# Search for a target bulk modulus among crystals of three elements

Calculations with PET-MAD-S 1.6 in UPET, made for one candidate at a time, are used to identify which of 10 crystals of three elements has a bulk modulus of 40 GPa, within 8 GPa.

Each candidate's mean nearest-neighbour distance, from earlier calculations, appears in the table below.

| candidate | structure | mean nearest-neighbour distance (Å) |
|---|---|---|
| Al6Cu2Ru | Cmmm | 2.506 |
| Pt2PN3 | P2_1 | 1.729 |
| Y3PbC | Pm-3m | 2.660 |
| LiZnSb | half-Heusler | 2.742 |
| In2TeS2 | I4_1md | 2.532 |
| ZrTaSi2 | Cmmm | 2.618 |
| RuWC2 | P3m1 | 1.986 |
| ZrTa3Si4 | Pm | 2.498 |
| In3Tl5C6 | Pm | 2.276 |
| Cs4ZnCl6 | Im-3m | 2.854 |

Among crystals of three elements, a larger mean nearest-neighbour distance has mostly gone with a lower bulk modulus in earlier results. The choice of candidate follows this. The search starts with ZrTaSi2, whose bulk modulus is found to be 132 GPa. Because the last result is too high, Cs4ZnCl6 is chosen next for its larger mean nearest-neighbour distance, 2.854 Å. It yields 13 GPa. According to a linear estimate from the last two results, the target corresponds to a mean nearest-neighbour distance of about 2.800 Å. The nearest remaining candidate is LiZnSb, at 2.742 Å, which yields 43 GPa. In total three runs were needed to find the crystal that was looked for.